Which of 8 crystals of space group P4/mmm that contain sulfur has a mean nearest-neighbour distance of 3.134 Å, within 0.010 Å? To find out, the mean nearest-neighbour distance is calculated with r2SCAN+rVV10 in VASP 6.6.1 for one candidate at a time.

The following table gives the mean atomic mass, known already, for all candidates.

| candidate | mean atomic mass (u) |
|---|---|
| Ca2SO | 32.05 |
| Pb2TeS | 143.51 |
| Cd4Se3S | 89.83 |
| Sr2SO | 55.82 |
| Ge2SeS | 64.07 |
| Mg2SO | 24.17 |
| Ba2SO | 80.68 |
| NaBiS2 | 74.02 |

For crystals of space group P4/mmm that contain sulfur, earlier results link a higher mean atomic mass to a larger mean nearest-neighbour distance in most cases. The choice of the next candidate follows this rule.

A first calculation, for Ba2SO, yields a mean nearest-neighbour distance of 3.021 Å. With the last value too low, Cd4Se3S is taken next, as its mean atomic mass (89.83 u) is higher. The calculation yields 2.760 Å. Here the rule of thumb fails, as the value for Cd4Se3S has moved away from the target. Other factors besides the mean atomic mass must play a part, and further candidates are needed. Since the value falls short of the target, the search moves to Pb2TeS, whose mean atomic mass of 143.51 u is higher. Its result is 3.129 Å. Here the target of 3.134 Å is met, and the crystal in question has been found after three runs.